SiO2 (Ima2): the biaxial strain in the (001) plane required for a given mean nearest-neighbour distance

What biaxial strain in the (001) plane brings the mean nearest-neighbour distance of SiO2 (Ima2) to 1.6270 Å, within 0.0004 Å? This was settled by calculations with WC, using SIESTA 5.4.2. Only -1, 0, +1 and +2 % are available as settings for these runs.

A first run was made at 0 % and gave 1.6297 Å. It is known that stretching a crystal usually moves its atoms apart. With the current value too high, the search was therefore moved to -1 %, where 1.6271 Å was found. This agrees with the target of 1.6270 Å within the tolerance. In total, two runs were made.